Finding the number of layers at which MoSe2 (P6_3/mmc) reaches a set electron affinity

I want the number of layers at which MoSe2 (P6_3/mmc) has an electron affinity of 4.352 eV, to within 0.020 eV. The runs are LDA+SOC calculations in GPAW 26.7.0. The structures were relaxed beforehand with PBE+D3(BJ), not with the method used here. I can only run the calculations at 1, 2, 3 and 4 layers.

The first setting I try is 4 layers. Result: 4.391 eV. The first run already sat at an end of the available settings and gave a value that is too high. Only one direction is left to try. I took 3 layers, which gives 4.351 eV. Close enough to 4.352 eV. I stop the search after two runs.